Runs with PBE in CP2K 2026.2 are used to locate the biaxial strain in the (001) plane at which the band gap of LuBi2ClO4 (P4/mmm) equals 1.113 eV, within 0.006 eV. Available settings for the runs: -1.5, -1, -0.5 and 0 %. No other values can be run.

At 0 % the first run gives 1.002 eV. The starting setting was the end of the available range, and its value was too low. The search can move in one direction only. Next: -1 %, giving 1.075 eV. Straight-line estimate: -1.52 %. Next run at the nearest available setting, -1.5 %. Result 1.113 eV. That meets the target 1.113 eV within tolerance. Search stopped after three runs.